Among 11 crystals that contain yttrium, we are looking for one whose bulk modulus is 159.63 GPa, to within 7.00 GPa. Each candidate is calculated in turn with PET-OMat-S+D3(BJ) in UPET 0.3.1. Here are the values of volume per atom for the candidates, known from earlier calculations.

| candidate | volume per atom (Å³) |
|---|---|
| YSc2AlN4 (P4/mmm) | 11.54 |
| Y2InN3 (Immm) | 13.88 |
| YScIn2N4 (P4mm) | 12.83 |
| Y4AlGaN6 (R3) | 15.19 |
| YInTe2Cl2 (Pc) | 33.18 |
| CaYScTe2Se2 (P2/m) | 28.55 |
| Y3Sc2InN6 (P2/m) | 13.08 |
| YTaBr2Cl6 (P1) | 29.37 |
| YSc2N3 (P-3m1) | 12.25 |
| YScIn2N4 (Pmm2) | 12.76 |
| YScIn2N4 (R3m) | 12.74 |

Among crystals that contain yttrium, a larger volume per atom usually goes with a lower bulk modulus, according to earlier results. This helps us decide which candidate to try next.

First up is YScIn2N4 (Pmm2). Its bulk modulus is 170.35 GPa. The result is above the target. We therefore move to a larger volume per atom and try Y2InN3 (13.88 Å³), which gives 159.69 GPa. This is the crystal we were looking for.